Progress report: searching crystals of space group R3m for a chosen density of states near the Fermi level

The question is which of 14 crystals of space group R3m has a density of states near the Fermi level of 0.178 states/eV per atom, within 0.020 states/eV per atom. We calculate the density of states near the Fermi level with optB86b-vdW in VASP, one candidate at a time. The crystal structures were relaxed beforehand with PBE, a different method from the one used for these values. To guide the choice, the table gives the mean atomic mass of every candidate, which we already have.

\begin{tabular}{lr}
\hline
candidate & mean atomic mass (u) \\
\hline
Si3C & 24 \\
CaSiGe & 47 \\
TiV2Si2C5 & 27 \\
Si2GeC & 35 \\
Nb4WCN4 & 62 \\
TaAlWC & 101 \\
TiAlWC & 68 \\
TiW2Si2C5 & 53 \\
ZnCoTeO & 67 \\
Y2Ni3PCl & 60 \\
TiMo2Si2C5 & 36 \\
Nb4MoCN4 & 54 \\
Zr4HfCN4 & 61 \\
HfAlWC & 100 \\
\hline
\end{tabular}

A useful guide comes from earlier results for crystals of space group R3m: where the mean atomic mass is higher, the density of states near the Fermi level is mostly higher as well. We started with Zr4HfCN4, which gives 0.317 states/eV per atom. The target lies lower, so we went to a crystal with a lower mean atomic mass: TiMo2Si2C5, at 36 u, which gives 0.432 states/eV per atom. Here the rule of thumb fails. TiMo2Si2C5 moves away from the target, so more than the mean atomic mass matters. Since the value is too high, we picked Si3C, which has a lower mean atomic mass of 24 u. The result is 0.189 states/eV per atom. That matches the target of 0.178 states/eV per atom within the tolerance, and the search ends after three runs.